To find the biaxial strain in the (001) plane at which CoNiSiGe (P2_1) attains a mean nearest-neighbour distance of 2.361 Å, within 0.001 Å, we performed a series of WC calculations with SIESTA. Since runs are possible only at -1.6, -0.8, 0, +0.8 and +1.6 %, the answer is restricted to these values.

We began at −1.6 %, where the calculation yields 2.336 Å.
It is known that stretching a crystal usually moves its atoms apart. As the current result was too low, this pointed to 0 % as the next setting, and the run there gave 2.354 Å.
Drawing a straight line through the last two points suggests that the target is reached at roughly +0.62 %. At the nearest available setting, +0.8 %, the calculation yields 2.361 Å.
This value lies within the tolerance, so the search was complete after three runs.